Goal: find the pressure at which AlB3N4 (Imm2) has a volume per atom of 9.332 Å³ (±0.060 Å³). All runs used PBE+D3(BJ) in the unnamed code. Runs are only available at 0, 2, 4 and 6 GPa.

I started at 6 GPa and got 9.086 Å³. So far the result is too low. Because pressure lowers the volume per atom, the setting moves to 4 GPa, which gives 9.363 Å³. That meets the target of 9.332 Å³ within the tolerance, so no further runs are needed.